### Screening crystals that contain aluminium for a target minimum direct gap

Among 11 crystals that contain aluminium, we look for one whose minimum direct gap equals 1.1 eV, within 0.1 eV, calculating one candidate after another with PBE in ABINIT. All calculations use structures relaxed beforehand with PBEsol.

The mean atomic mass of each candidate is already known and appears in the table below.

```json
[
  {"candidate": "Al2O3 (R-3c)", "mean atomic mass (u)": 20.4},
  {"candidate": "Sc2AlIn2N5 (Imm2)", "mean atomic mass (u)": 41.7},
  {"candidate": "Al5Ga3N8 (Cm)", "mean atomic mass (u)": 28.5},
  {"candidate": "AlBP2 (R3m)", "mean atomic mass (u)": 24.9},
  {"candidate": "RbAlO2 (Fd-3m)", "mean atomic mass (u)": 36.1},
  {"candidate": "Al5BN6 (R3)", "mean atomic mass (u)": 19.1},
  {"candidate": "AlGaBP3 (P3m1)", "mean atomic mass (u)": 33.4},
  {"candidate": "NbAlO4 (P-4m2)", "mean atomic mass (u)": 30.6},
  {"candidate": "AlAgTe2 (I-42d)", "mean atomic mass (u)": 97.5},
  {"candidate": "Sr3NbAlO7 (I4mm)", "mean atomic mass (u)": 41.2},
  {"candidate": "Ga3AlN4 (Pm)", "mean atomic mass (u)": 36.5}
]
```

For crystals that contain aluminium, earlier results indicate that the mean atomic mass and the minimum direct gap mostly move in opposite directions. The search therefore picks candidates by their mean atomic mass.

A calculation on Sc2AlIn2N5 opens the search and returns 1.6 eV. To bring the result down toward the target, we choose a higher mean atomic mass: AlAgTe2 with 97.5 u, giving 1.2 eV. This meets the target of 1.1 eV, and the search stops after two runs.